From a set of 11 crystals of space group P4/mmm that contain oxygen, a crystal with an effective electron mass of 0.246 mₑ is sought, with a tolerance of 0.010 mₑ. The effective electron mass is computed for one candidate at a time using PBEsol in SIESTA. Prior to these calculations, all structures were relaxed with PBE.

For all candidates, the minimum direct gap has already been calculated. The values are collected below.

<table>
<tr><th>candidate</th><th>minimum direct gap (eV)</th></tr>
<tr><td>Ba3ZrSn2O9</td><td>1.3</td></tr>
<tr><td>LaYGa2O6</td><td>3.1</td></tr>
<tr><td>Sr3Ti2SnO9</td><td>2.2</td></tr>
<tr><td>BaSn2PbO6</td><td>1.1</td></tr>
<tr><td>BaCaZr2O6</td><td>3.4</td></tr>
<tr><td>BaSrZr2O6</td><td>3.4</td></tr>
<tr><td>Ba2ZrSnO6</td><td>2.9</td></tr>
<tr><td>ScTaSn2O6</td><td>1.6</td></tr>
<tr><td>BaCaMg2O4</td><td>0.6</td></tr>
<tr><td>TaInSn2O6</td><td>1.7</td></tr>
<tr><td>La2ScAlO6</td><td>2.9</td></tr>
</table>

In earlier results for crystals of space group P4/mmm that contain oxygen, those with a larger minimum direct gap have mostly shown a larger effective electron mass. The search makes use of this relation when selecting candidates.

1. Starting with Ba3ZrSn2O9, the result obtained is 0.217 mₑ.
2. As the result is too low, a candidate with a larger minimum direct gap is taken next. For TaInSn2O6 (1.7 eV), the calculation gives 0.246 mₑ.

The value agrees with the target of 0.246 mₑ within the tolerance, so this crystal is the one being looked for.